### Finding the pressure at which InF3 (R-3c) reaches the wanted lattice parameter a

My goal was a lattice parameter a of 4.8285 Å for InF3 (R-3c), within 0.0100 Å, by adjusting the pressure. I did the calculations in VASP at the r2SCAN level. I can't choose the setting freely. The runs can be done at 0, 4, 8 and 12 GPa and at no other values.

Starting at 0 GPa, I got a value of 5.2459 Å. The last result was too high, and since pressure usually shortens the lattice parameters, 8 GPa was the sensible next setting. That run gave 4.8615 Å.

That moved toward the target, though not enough. I continued to 12 GPa and got 4.8019 Å. I could not find a setting within the tolerance. The target, 4.8285 Å, lies between what I got for 8 GPa and for 12 GPa, which are next to each other in the list. 12 GPa is closer, with 4.8019 Å, and linear interpolation suggests the target would be reached near 10.2 GPa.